### Searching crystals that contain hydrogen for a wanted refractive index

This search covers 11 crystals that contain hydrogen. The goal is a refractive index of 1.67, within 0.02. Candidates are calculated one at a time with PBEsol in Quantum ESPRESSO.

The band gap of each candidate was calculated earlier. The next table gives these values.

```
candidate	structure	band gap (eV)
BaCaLi2H6	Fm-3m	1.659
K4HBr3	Pm-3m	3.321
YHF2	P4/mmm	3.908
SrH2	fluorite	0.527
K4H3Br	Pm-3m	3.148
K4HF3	Pm-3m	4.108
CsHClF	Ima2	5.173
K2MgH4	I4/mmm	3.355
CaH12Br2O6	P321	4.152
K2PdH4	I4/mmm	2.629
K4HCl3	Pm-3m	3.774
```

Earlier results for crystals that contain hydrogen show a trend. Those with a larger band gap mostly have a lower refractive index. We use this to choose the next candidate.

The first calculation is for K2MgH4. It gives 1.82.

We are above the target. Next is CaH12Br2O6, with a larger band gap of 4.152 eV. Its result is 1.66.

The tolerance is met. We have found the crystal we were looking for.